Finding the pressure that gives Si2GeSn3O12 (P2) the wanted density

At what pressure does the density of Si2GeSn3O12 (P2) come to 4.77 g/cm³ (within 0.05 g/cm³)? To find out, we ran PBE calculations in the unnamed code. The available settings are 0, 2.5, 5 and 10 GPa, and no others can be run.

At 0 GPa, the first calculation gives 4.18 g/cm³. So far the result is too low. The physics helps here: pressure raises the density. Following that, we go to 2.5 GPa, which gives 4.49 g/cm³. A linear estimate based on the last two runs lands at about 4.8 GPa. The run at the nearest setting, 5 GPa, gives 4.76 g/cm³. With that, the result is inside the tolerance and no further runs are needed.